CdS (rock salt): the biaxial strain in the (001) plane that gives a wanted mean nearest-neighbour distance

We searched for the biaxial strain in the (001) plane that brings the mean nearest-neighbour distance of CdS (rock salt) to 2.718 Å within 0.005 Å, using MACE-MPA-0 in MACE 0.3.16. Runs are available only at 0, +1.5, +3 and +4.5 %.

The first run, at 0 %, gives 2.753 Å.

Since the first run was already at an end of the range and came out too high, all remaining settings lie on one side. +1.5 % is next and gives 2.717 Å. The target, 2.718 Å, is met within tolerance, and the search ends.